This entry records a search among 13 crystals of space group P3m1 that contain selenium for one with a band gap of 0.465 eV, to within 0.060 eV. Candidates are calculated one after another using PBEsol in FLEUR MaX-R8.1.

For all candidates, the mean atomic mass is available in advance. The values are as follows.

| candidate | mean atomic mass (u) |
|---|---|
| Ga2Ag2Te2SeS | 90 |
| CuSbSe2 | 86 |
| Hg6TeSeS4 | 128 |
| CdPbSe2 | 119 |
| MgHgTeSe | 108 |
| Cd2TeSe | 108 |
| Mg2HgSeS2 | 65 |
| Ni3PtTe3Se | 104 |
| AgSbSe2 | 97 |
| Zn4TeSe3 | 78 |
| CaZnTeSe | 78 |
| Zn4SeS3 | 55 |
| AuSbSe2 | 119 |

Previous results for crystals of space group P3m1 that contain selenium point to an opposing tendency, namely that a higher mean atomic mass mostly accompanies a smaller band gap. This informs the choice.

For Mg2HgSeS2, the first candidate, the calculation gave 0.636 eV. The result exceeds the target. The next candidate is therefore Zn4TeSe3, whose mean atomic mass is higher at 78 u. Its result was 0.479 eV. The result matches the target of 0.465 eV, so this is the crystal that was looked for. The search took two runs.